## Finding the biaxial strain in the (0001) plane that gives Hf3WMo2C3N3 (P31m) the wanted volume per atom

Task: find the biaxial strain in the (0001) plane at which the volume per atom of Hf3WMo2C3N3 (P31m) reaches 11.59 Å³, within 0.03 Å³. Each trial is a MACE-MPA-0 calculation in MACE 0.3.16. You may choose from -2, -1, 0, +1 and +2 %, and no other settings are possible.

At 0 %, the first run gives 11.31 Å³. So far the result is too low, and it is known that stretching a crystal usually gives it more volume. The search therefore continues with +1 % and obtains 11.49 Å³. A straight line through the last two runs reaches the target at about +1.6 %. The nearest available setting is +2 %, which gives 11.66 Å³. In the end, neither +1 % nor +2 % gives a result within the tolerance, although 11.59 Å³ lies between their results and the two settings are neighbours. The closer one is +2 %, at 11.66 Å³. A straight line through both results hits the target near +1.6 %.